This study identifies, by calculation, the biaxial strain in the (0001) plane required for the mean nearest-neighbour distance of Al2PN (P3m1) to equal 2.007 Å within 0.001 Å. All runs use LDA as implemented in GPAW. The settings considered here are limited to -2, -1, 0, +1 and +2 %.

The first calculation, at 0 %, gives 2.012 Å. The result to date is too high. It is established that stretching a crystal usually moves its atoms apart, so the search continues with −2 %, for which a value of 2.001 Å is obtained.

From a linear estimate through the last two points, the target should lie at roughly −0.9 %. At −1 %, the closest available setting, we obtain 2.007 Å. The target is reproduced within the tolerance, and the search terminates at this point.